### Screening crystals that contain cadmium by minimum direct gap

We search among 14 crystals that contain cadmium for one with a minimum direct gap of 2.6 eV within 0.1 eV, computing one candidate at a time with HSE06 in VASP 6.6.1. A relaxation with PBEsol precedes these calculations and fixes the structures. The following table gives the known mean atomic mass of each candidate:

```
candidate           mean atomic mass (u)
Zn2CdS3 (Imm2)                     56.56
MgIn4CdO8 (F-43m)                  51.71
ScCdSbS (R3m)                      77.80
Zn3CdSe2S2 (Cmm2)                  66.33
Cd2PbSe3 (I-4m2)                  111.49
MgGa4CdO8 (F-43m)                  38.83
MgZn2CdS4 (R3m)                    49.46
CdHg3Te4 (P-43m)                  153.07
MgCd2Hg3Se6 (P3m1)                110.39
MgCdSnO3 (P3m1)                    50.57
Cd4SiS6 (Cc)                       60.92
MgCd3Se2S2 (Amm2)                  72.95
CdPbS2 (Pmn2_1)                    95.93
CdPbTe2 (P3m1)                    143.70
```

Among crystals that contain cadmium, a higher mean atomic mass has mostly gone together with a smaller minimum direct gap in earlier results, and the search makes use of this.

For CdPbS2, the first candidate, we obtain a minimum direct gap of 2.2 eV. Since the result is too low, we go to a lower mean atomic mass: ScCdSbS, at 77.80 u, gives 1.1 eV. For ScCdSbS the value moves the wrong way. The mean atomic mass guides the search only in part, and we continue. To raise the result, we pick MgGa4CdO8, whose mean atomic mass is lower at 38.83 u. The calculation gives 4.0 eV. A straight line through the two latest results points to a mean atomic mass near 57.64 u. Of the candidates left, Zn2CdS3 (56.56 u) fits best. It gives 2.9 eV. The last two results define a line that meets the target at a mean atomic mass of roughly 61.40 u. We choose Cd4SiS6, with 60.92 u, and get 2.7 eV. With its value inside the tolerance around the target of 2.6 eV, this crystal completes the search after five runs.